# Screening films that contain tellurium for a wanted electron affinity

Which of these 15 films that contain tellurium has an electron affinity of 3.262 eV, to within 0.040 eV? We work through them one at a time with PBEsol in VASP 6.6.1. Earlier calculations give the band gap for each candidate, as listed below.

| candidate | crystal structure | film | band gap (eV) |
|---|---|---|---|
| Pb3TeSe2(001) | Immm | 19.8 Å | 0.184 |
| Mg4TeSe3(010) | Cm | 10.8 Å | 2.528 |
| AgInTe2(11-20) | R3m | 9.2 Å | 0.681 |
| Mg3HgTe2S2(11-20) | P3m1 | 4.3 Å | 2.609 |
| LiTeH(110) | Pmc2_1 | 3.7 Å | 3.174 |
| MgTe(110) | rock salt | 4.2 Å | 1.437 |
| MgZn2Hg2Te5(100) | I-4m2 | 4.5 Å | 1.477 |
| Y2TeO2(100) | I4/mmm | 3.9 Å | 1.293 |
| SnPbTe2(11-20) | R-3m | 9.0 Å | 0.608 |
| CdPbTeS(11-20) | R3m | 6.3 Å | 1.764 |
| ZnCd4Te5(11-20) | R3m | 4.5 Å | 2.041 |
| Cd5TeSeS3(11-20) | R3m | 6.4 Å | 1.575 |
| Ge4Te2SeS(010) | Cm | 4.0 Å | 0.557 |
| Ge2SnTe2Se(11-20) | P3m1 | 8.3 Å | 0.582 |
| GeSnTeS(11-20) | R3m | 4.2 Å | 1.001 |

Earlier results tell us that for films that contain tellurium, the electron affinity is mostly smaller when the band gap is larger. That guides the choice here.

We start with Ge4Te2SeS(010), which gives 4.030 eV. That is too high, so next we take a crystal with a larger band gap: CdPbTeS(11-20), whose band gap is 1.764 eV. It gives 3.256 eV. This is within the tolerance, so the search ends with this crystal after two runs.